I tried to determine the thickness of a film with (10-10) faces at which CdS (wurtzite) reaches a mean nearest-neighbour distance of 2.494 Å, allowing a deviation of 0.002 Å. All runs were done with SevenNet-l3i5+D3(BJ) in SevenNet. I could only run the calculations at 3.6, 7.2, 10.7 and 14.3 Å.

I began with a run at 14.3 Å, which gave 2.504 Å.
The starting setting was already at the limit of the range, and the value was too high, so only one direction was left to search. The run with 7.2 Å gave 2.474 Å.
One of the runs at 7.2 Å and 14.3 Å was above the target and the other below, so I chose 10.7 Å between them and got 2.493 Å.
The result is within the tolerance, which ended the search after three runs.